**Setting the mean nearest-neighbour distance of LaYAl2O6 (I-42m) by variation of strain along [100] under uniaxial stress**

A search was made for the strain along [100] under uniaxial stress that brought the mean nearest-neighbour distance of LaYAl2O6 (I-42m) to 1.9979 Å, within 0.0008 Å, using calculations with PET-MAD-S 1.6 in UPET 0.3.1. Runs were possible only at the following settings: -3.6, -2.4, -1.2 and 0 %.

At -1.2 %, the initial calculation yielded 1.9935 Å. The current value was too low, and because stretching a crystal usually moves its atoms apart, the search turned to the side this implied. At 0 % the result was 1.9975 Å. This met the target of 1.9979 Å within the tolerance, and no further runs were made.